**Searching crystals of space group Amm2 for a target volume per atom**

The goal is a volume per atom of 14.23 Å³, within 0.60 Å³, among 11 crystals of space group Amm2. We calculate candidates one by one with MACE-MPA-0 in MACE. The table lists the mean atomic mass of each candidate, which is already known.

| candidate | mean atomic mass (u) |
|---|---|
| Mg2ZnHgO4 | 47.32 |
| ZrHf6SnO16 | 64.04 |
| Al3InSb2As2 | 73.64 |
| Ga4Sb3P | 84.39 |
| Sn7C | 105.37 |
| NbAlPb2O6 | 63.03 |
| Zr2ZnNi2Ge | 72.97 |
| NiPdGe | 79.25 |
| CuAg6Pt7 | 148.31 |
| Ga2In2AsP3 | 67.12 |
| Al2B2AsN3 | 24.07 |

We choose candidates using a trend from earlier results for crystals of space group Amm2: where the mean atomic mass is higher, the volume per atom is mostly larger.

1. We begin with CuAg6Pt7 and obtain a volume per atom of 16.24 Å³.
2. We need a lower result, so we take Sn7C, with a lower mean atomic mass of 105.37 u. The calculation gives 30.29 Å³.
3. For Sn7C, the value goes the wrong way, which shows that the mean atomic mass is not all that counts. Since the value is too high, we try Al2B2AsN3, which has a lower mean atomic mass (24.07 u). It gives 13.32 Å³.
4. Too low, so we pick Mg2ZnHgO4, with a higher mean atomic mass of 47.32 u, and get 14.29 Å³.

This is the crystal we look for, and no further candidates are needed.